**Identification of a crystal with a given maximum zone-centre phonon frequency without LO shift among crystals of space group P3m1**

Among 11 crystals of space group P3m1, one is sought whose maximum zone-centre phonon frequency without LO shift equals 668 cm⁻¹ to within 20 cm⁻¹. Candidates are calculated in turn with MACE-MPA-0+D3(BJ), using MACE 0.3.16. The table below gives, for each candidate, the mean nearest-neighbour distance obtained in earlier calculations.

```
candidate    mean nearest-neighbour distance (Å)
AlIn2Sb3                                    2.75
YGa2N3                                      2.01
In8Te3Se3S2                                 2.70
Sn3Se4S2                                    2.66
Cd4Pb2SeS5                                  2.63
MgZnCdO3                                    2.01
Al4Te2SeS                                   2.51
Hf5SeS9                                     2.54
Si3CO8                                      1.51
Zn2AsI                                      2.50
Ga2BiN3                                     2.05
```

The choice follows a trend seen in earlier results for crystals of space group P3m1, in which a larger mean nearest-neighbour distance mostly goes with a lower maximum zone-centre phonon frequency without LO shift.

1. The search begins with YGa2N3. Its maximum zone-centre phonon frequency without LO shift is calculated to be 697 cm⁻¹.
2. The value lies above the target. The search therefore turns to Zn2AsI, whose mean nearest-neighbour distance of 2.50 Å is larger, and obtains 238 cm⁻¹.
3. A straight line through the preceding two results points to a mean nearest-neighbour distance of about 2.04 Å. The candidate nearest this value is Ga2BiN3 (2.05 Å), for which 665 cm⁻¹ is obtained.

This value agrees with the target of 668 cm⁻¹ within the tolerance, so this crystal is the one sought.